The question is at what share of Ge replaced by Hf the mean nearest-neighbour distance of Ge3SnO8 (P2) equals 1.883 Å, give or take 0.007 Å. Each run is a PBEsol calculation in VASP. Calculations can be done at 0, 33.3, 66.7 and 100 % and at no other setting.

We start at 100 % and get 2.030 Å. Too high on the first run, at the edge of the range. Only one direction is left to search. With 33.3 %, the result is 1.920 Å. Going by a straight line through the last two results, the target should be near 11 %. At 0 %, the nearest setting, we get 1.886 Å. Close enough to the target of 1.883 Å. The search ends after three runs.

For reference, the full set of runs in the order they were done:

\begin{tabular}{lr}
\hline
share replaced (\%) & mean nearest-neighbour distance (Å) \\
\hline
100 & 2.030 \\
33.3 & 1.920 \\
0 & 1.886 \\
\hline
\end{tabular}